Exercise: which of 14 crystals of three elements has a minimum direct gap of 2.28 eV, within 0.20 eV? The minimum direct gap is calculated one candidate at a time with HSEsol in the unnamed plane-wave code. Structural relaxation was carried out separately, with PBE, prior to these calculations.

The candidates and their known mean atomic masses:

```
candidate  structure  mean atomic mass (u)
In2CdO4       spinel                  58.0
MgTiO3           R-3                  24.0
Pb2SeS          R-3m                 131.4
Na4LiF5       I4/mmm                  19.4
FeSbO3           R3c                  45.1
GaIn3O6           R3                  51.0
LiNO3           R-3c                  13.8
Cd2TeSe          R3m                 107.8
SnSiO4       P-42_1m                  35.1
NaNbO3           R-3                  32.8
OsAsP         Pmn2_1                  98.7
TiSiO4          Cmmm                  23.3
LiTaO3           R3c                  47.2
ScGaN2          R-3m                  35.7
```

In earlier results for crystals of three elements, crystals with a higher mean atomic mass mostly have a smaller minimum direct gap. This rule, which applies to crystals of three elements, directs the search.

1. For NaNbO3, the first candidate, the calculation gives 5.58 eV.
2. This result is too high. A crystal with a higher mean atomic mass is tried next. That is OsAsP, with a mean atomic mass of 98.7 u. It gives 1.70 eV.
3. The result falls short of the target. We therefore choose In2CdO4, whose mean atomic mass is lower (58.0 u), and obtain 2.32 eV.

The search therefore ends with this crystal.